Which strain along [001] under uniaxial stress gives Al4GaAs5 (Cm) the band gap we want?

At which strain along [001] under uniaxial stress does the band gap of Al4GaAs5 (Cm) reach 1.32 eV, within 0.01 eV? We answer this with vdW-DF-cx calculations in VASP. The crystal structures had been relaxed with r2SCAN before these calculations. You can only run the calculation at the following settings: -3, -2, -1 and 0 %.

Starting at 0 %, we obtain 1.39 eV. Our first run sat at the end of the range of settings, and its value came out too high. Only settings on one side remain, so we try -1 % next, which gives 1.32 eV. This lies within the tolerance of the target, so no further runs are needed.